Which pressure yields the wanted mean nearest-neighbour distance for MoSiC2 (P-4m2)

At what pressure does MoSiC2 (P-4m2) have a mean nearest-neighbour distance of 1.923 Å, within 0.001 Å? TPSS runs in VASP are used to find out. At 0, 2.5, 5 and 7.5 GPa a run is possible, and at no other setting.

At 7.5 GPa, the first result is 1.916 Å. The value so far is too low. Since pressure usually brings the atoms closer together, the next setting is 2.5 GPa. It gives 1.931 Å. By a linear estimate, the target lies near 5.2 GPa. The next run uses the nearest setting, 5 GPa, and returns 1.923 Å. Close enough to 1.923 Å. The search stops after three runs.